The question is which of 8 crystals of space group P-3m1 that contain sulfur has an elastic constant C12 of 33 GPa, within 1 GPa. The elastic constant C12 is calculated for one candidate at a time with r2SCAN+D3(BJ) in VASP 6.6.1. Each candidate has a mean nearest-neighbour distance from earlier calculations. These values are collected in the table.

| candidate | mean nearest-neighbour distance (Å) |
|---|---|
| Zr2Se3S | 2.6378 |
| SnSeS | 2.6410 |
| TiSeS | 2.4815 |
| Zr3SiS8 | 2.4331 |
| Zr2SeS3 | 2.5841 |
| ZrSi3S8 | 2.3511 |
| HfSeS | 2.5880 |
| ZrSeS | 2.6457 |

The choice of candidate follows a rule for crystals of space group P-3m1 that contain sulfur. In earlier results, a larger mean nearest-neighbour distance mostly came with a lower elastic constant C12.

The first candidate is ZrSi3S8. Its elastic constant C12 comes out as 49 GPa. This is above the target. The next candidate should have a larger mean nearest-neighbour distance. The choice is Zr2SeS3 (2.5841 Å), which gives 27 GPa. The value is too low. The search moves to a smaller mean nearest-neighbour distance. For TiSeS, with 2.4815 Å, the result is 29 GPa. The result falls short. Next comes Zr3SiS8, with a smaller mean nearest-neighbour distance of 2.4331 Å. The calculation gives 33 GPa. This is the crystal sought. The search stops after four runs.